Which of these 13 crystals that contain rhodium has a formation energy of −1.27 eV/atom, within 0.07 eV/atom? To answer that, the candidates were calculated one at a time with PBE+U in VASP.

The table below gives the mean atomic mass of each candidate, which was known in advance.

| candidate | mean atomic mass (u) |
|---|---|
| EuAu2RhSi2 (Cmmm) | 117 |
| GdRh4B4 (P4_2/nmc) | 68 |
| Eu3Zn10Rh (Pmmm) | 87 |
| Eu2Rh9B6 (P6/mmm) | 76 |
| FeRh2O4 (I4_1/amd) | 47 |
| LiCo2Rh3O8 (R3m) | 40 |
| Gd2Al9RhIr2 (Cmcm) | 75 |
| NaFeRhF6 (P4_2nm) | 33 |
| Eu2In16Pt3Rh4 (Cmmm) | 126 |
| GdNi8Rh2Si2 (P4/nmm) | 68 |
| V2RhO5 (Cmcm) | 36 |
| Gd10Cd3Rh (P6_3/mmc) | 144 |
| EuRh2SiP (I4/mmm) | 83 |

The choice is guided by earlier results for crystals that contain rhodium: in those, a higher mean atomic mass mostly came with a higher formation energy.

The first candidate is Eu2In16Pt3Rh4, and its formation energy comes out at −0.40 eV/atom. This is more than the target, which points toward a lower mean atomic mass. EuRh2SiP, with 83 u, gives −0.82 eV/atom. The last two results, joined by a straight line, reach the target at a mean atomic mass near 37 u. V2RhO5 is the nearest remaining candidate, at 36 u, and comes out at −2.02 eV/atom. Since the value falls short, the next candidate is Gd2Al9RhIr2, whose mean atomic mass of 75 u is higher. The result is −0.84 eV/atom. Too high, so the next choice is a crystal whose mean atomic mass is lower. That is FeRh2O4, at 47 u, and it comes out at −1.25 eV/atom. That is close enough to −1.27 eV/atom, so the search stops with this crystal.